For Fe (bcc), we want the strain along [111] under uniaxial stress that gives a magnetocrystalline anisotropy per volume of -0.06 MJ/m³ within 0.01 MJ/m³. Calculations with LDA in GPAW 26.7.0 settle this. Runs are possible only at the following settings: -2.4, -1.6, -0.8 and 0 %.

Starting at 0 %, we get 0.00 MJ/m³. An extreme setting was used first, and the result was too high. The remaining candidates all lie on one side of it. Next is -0.8 %, with a result of -0.06 MJ/m³. The result lies within the tolerance, and the search is done after two runs.